Below, 13 crystals that contain indium are examined one at a time until one has a bulk modulus within 5.00 GPa of 182.50 GPa. Each bulk modulus is calculated with MACE-MPA-0 in MACE.

We already have the formation energy of every candidate from earlier calculations. These values are:

\begin{tabular}{lr}
\hline
candidate & formation energy (eV/atom) \\
\hline
InCu7O4 (P2/m) & -0.50 \\
GaInBi2 (P3m1) & 0.03 \\
Sc3InO6 (Pc) & -3.14 \\
In2Ni3Au (P6/mmm) & -0.05 \\
Ga2In2Sb3N (R3m) & 0.05 \\
GaIn2Bi2P (I-4m2) & -0.03 \\
AlGa2In2As5 (Cm) & -0.32 \\
YInN2 (R-3m) & -0.73 \\
MnIn2AgSeS3 (Cm) & -0.45 \\
AlGa2InO6 (R3) & -2.18 \\
In3B2Sb4P (R3m) & 0.25 \\
AlGaInSb2As (C2) & -0.19 \\
InBP2 (P3m1) & 0.16 \\
\hline
\end{tabular}

We rely on a trend seen in earlier results for crystals that contain indium. Those with a higher formation energy mostly have a lower bulk modulus.

We start with In2Ni3Au. Its bulk modulus is 102.87 GPa.

Too low. Moving to a lower formation energy, the search takes YInN2, at -0.73 eV/atom, which returns 138.99 GPa.

The value lies below the target. The next candidate, AlGa2InO6, has a lower formation energy of -2.18 eV/atom and yields 183.60 GPa.

That matches the target of 182.50 GPa, so this crystal is the one sought.